# Setting the band gap of K3Sb (Fm-3m) through the biaxial strain in the (001) plane

For K3Sb (Fm-3m), the aim is to find the biaxial strain in the (001) plane at which the band gap becomes 1.265 eV, within 0.008 eV. This was done with r2SCAN, using GPAW 26.7.0. Keep in mind that we can run it at 0, +1.2, +2.4 and +3.6 %, and at no other setting.

The first setting tried was 0 %, and it gave 1.373 eV.

The first run was at one end of the available settings, and its result came out too high. That leaves only the settings on one side, so the next run used +1.2 %, which gives 1.325 eV.

Drawing a straight line through the last two results puts the target at roughly +2.7 %. The closest setting I could use was +2.4 %, and it gave 1.270 eV.

That meets the target within the tolerance, so there was no need to go further. In all, the search used three runs.

I have collected all of these runs in the table below, kept in the order in which they were made.

```
strain (%)  band gap (eV)
0                   1.373
1.2                 1.325
2.4                 1.270
```